We want the mean nearest-neighbour distance of SnPbO2 (R3m) to come to 2.214 Å, give or take 0.001 Å, and we look for the biaxial strain in the (0001) plane that does this. Each run is a PET-MAD-S 1.6 calculation in UPET 0.3.1. Our choice is restricted to -3, -1.5, 0, +1.5 and +3 %, because these are the only settings at which a run can be done.

The starting run at 0 % comes out at 2.210 Å. The current value is too low, and since stretching a crystal usually moves its atoms apart, we choose +3 % for the next run. It yields 2.218 Å. A linear estimate from the last two runs puts the target near +1.5 %. We run at +1.5 %, the closest available setting, and get 2.214 Å. With this, we are within the tolerance of the target, and no further runs are needed.